Goal: find among 12 crystals that contain lanthanum a crystal whose band gap is 3.3 eV, within 0.2 eV. Each candidate was calculated separately with SCAN in VASP.

From earlier calculations we had the following values of formation energy for the candidates.

```
candidate      structure  formation energy (eV/atom)
La3AgGeS7           P6_3                       −1.78
La3AgSiS7           P6_3                       −1.88
LaScAl2O6          P-3m1                       −3.47
KLaTa2O6           Fm-3m                       −3.05
KLaHf2O6            Amm2                       −3.66
LaMg3              Fm-3m                       −0.14
La6Ag2SiGeS14         P3                       −1.83
LaMgScO4            I4mm                       −3.34
La2ScAlO6            R-3                       −3.82
La2YScO6            P3m1                       −3.76
KLaSn2O6          P4/mmm                       −2.44
Li2LaIn          Heusler                       −0.44
```

We used a trend from earlier results for crystals that contain lanthanum: those with a higher formation energy mostly have a smaller band gap. For Li2LaIn, the first candidate, the result was 0.0 eV. The result fell short of the target, so we went to KLaSn2O6, whose formation energy of −2.44 eV/atom is lower. It gave 2.2 eV. The last two results, on a straight line, pointed to a formation energy of about −3.44 eV/atom. Among those left, LaScAl2O6 (−3.47 eV/atom) was nearest. Its result was 3.9 eV. Joining the last two results by a straight line gave a formation energy of about −3.11 eV/atom. We took KLaTa2O6, the nearest remaining candidate at −3.05 eV/atom, and got 0.0 eV. Following a straight line through the last two points, we aimed for a formation energy of about −3.41 eV/atom. The nearest remaining crystal, LaMgScO4 at −3.34 eV/atom, gave 3.2 eV. So this was the crystal in question, found after five runs.